At which biaxial strain in the (100) plane does the mean nearest-neighbour distance of NbSnS4 (C2/m) reach 2.494 Å, within 0.001 Å? Calculations with PBE+D3(BJ) in VASP answer this. The available settings are limited to 0, +0.8, +1.6 and +2.4 %.

A first calculation at 0 % yields 2.491 Å.

So far the value is too low. It is known that stretching a crystal usually moves its atoms apart. This points to +1.6 % as the next setting. The result is 2.498 Å.

A straight line through the last two runs reaches the target near +0.69 %. The nearest available setting is +0.8 %, which gives 2.494 Å.

This is within the tolerance of the target. The search ends with three runs in total.

Each run above appears in the table below. The rows follow the order of the runs.

<table>
<tr><th>strain (%)</th><th>mean nearest-neighbour distance (Å)</th></tr>
<tr><td>0</td><td>2.491</td></tr>
<tr><td>1.6</td><td>2.498</td></tr>
<tr><td>0.8</td><td>2.494</td></tr>
</table>